## Searching crystals of space group P2_1 for a target net spin moment per atom

Search over 13 crystals of space group P2_1 for a net spin moment per atom of 0.50 μB within 0.02 μB. Method: PBEsol in the unnamed code, one candidate per run.

Known mean nearest-neighbour distances of the candidates, from earlier calculations:

| candidate | mean nearest-neighbour distance (Å) |
|---|---|
| HfVO4 | 1.9732 |
| NbVO4 | 1.9960 |
| Mn2SiGe | 2.3045 |
| MnGaFeAs | 2.3514 |
| NbMnGe2 | 2.4901 |
| AlCo2Si | 2.2986 |
| Fe2SiGe | 2.3020 |
| CoRuSi2 | 2.3222 |
| NbMnSn2 | 2.7125 |
| FeMoSi2 | 2.3267 |
| CrCoSi2 | 2.2859 |
| NbMnSi2 | 2.3830 |
| MnReGe2 | 2.4131 |

In earlier results for crystals of space group P2_1, mean nearest-neighbour distances and net spin moments per atom mostly rise together, a larger mean nearest-neighbour distance going with a larger net spin moment per atom. This guides the choice.

The first run, for AlCo2Si, gives 0.22 μB.

Below the target, so a larger mean nearest-neighbour distance is needed: NbMnGe2, at 2.4901 Å, gives 0.50 μB.

So this crystal is the one sought.